Finding the right biaxial strain in the (0001) plane for a chosen density in TiSe2 (P6_3mc)

At which biaxial strain in the (0001) plane does the density of TiSe2 (P6_3mc) reach 5.33 g/cm³, to within 0.01 g/cm³? Calculations with rev-vdW-DF2 in VASP 6.6.1 can answer that. Runs are possible at -3, -2, -1 and 0 %, and at no other settings.

To begin with, a calculation at 0 % yields 5.21 g/cm³. It is well established that stretching a crystal usually lowers its density. Given that the current value is too low, -1 % is the natural next choice, and it yields 5.26 g/cm³. By a linear estimate from the last two runs, the target lies near -2.4 %. The run at -2 %, the nearest setting available, gives 5.33 g/cm³. With that, the target of 5.33 g/cm³ is met within the tolerance after three runs.

Laid out in order, the runs described above look like this.

```
strain (%)  density (g/cm³)
0                      5.21
-1                     5.26
-2                     5.33
```